Which of 13 crystals of four elements has a volume per atom of 23.41 Å³, within 0.50 Å³? The volume per atom is calculated with PBEsol in Quantum ESPRESSO 7.5, one candidate at a time.

The mean atomic mass of each candidate is already known and is listed below.

| candidate | mean atomic mass (u) |
|---|---|
| Hf2TiNbO8 (Cmm2) | 52.15 |
| HfSiGe4N8 (R3m) | 43.51 |
| Ni5Ru3Si2Ge2 (P3m1) | 66.51 |
| Sr2HfSnO6 (P4/m) | 56.84 |
| CoNiIrSi6 (Imm2) | 53.15 |
| ZrHfSi2O8 (Immm) | 37.82 |
| BaNbAl2O6 (I-42m) | 38.02 |
| Mg2Zn4Te3Se3 (P3m1) | 77.49 |
| ScGaCu2O4 (P-3m1) | 38.22 |
| Rb2KAlF6 (Fm-3m) | 35.10 |
| Mg2GeSnO6 (R3) | 33.59 |
| AlGaIn2N4 (P3m1) | 47.80 |
| Zr2TiMo2N5 (R-3m) | 49.23 |

For crystals of four elements, earlier results indicate that the volume per atom is mostly larger where the mean atomic mass is higher. This serves as a guide.

The calculation for Zr2TiMo2N5, the first candidate, yields 10.45 Å³. The result falls short of the target. The next candidate should have a higher mean atomic mass, and Mg2Zn4Te3Se3, at 77.49 u, is chosen. It yields 26.51 Å³. The last two results, taken on a straight line, point to a mean atomic mass near 72.04 u. The next candidate is therefore Ni5Ru3Si2Ge2, at 66.51 u, which gives 11.89 Å³. The search ends without a match. From the results so far and the rule guiding the search, the wanted crystal should have a mean atomic mass between 66.51 u and 77.49 u. None of the untried candidates falls in that interval. The closest result was that of Mg2Zn4Te3Se3, at 26.51 Å³.